### Change in volume per atom of Cu3AsP2Cl2 (Fmm2) as a function of pressure

Calculations with PBE in GPAW 26.7.0 are used to find the pressure at which Cu3AsP2Cl2 (Fmm2) attains a change in volume per atom of -9.987 %, to within 0.400 %. Calculations are available only at the settings 1.5, 3, 4.5 and 6 GPa.

The search begins at 1.5 GPa, where the result is -3.032 %. The value from the first run, made at the end of the available range, is too high. The search accordingly moves to the settings that remain on one side, beginning with 3 GPa, which gives -5.641 %. A linear estimate from the last two results places the target near 5.5 GPa. The closest setting available, 6 GPa, yields -10.222 %. This satisfies the tolerance, which concludes the search.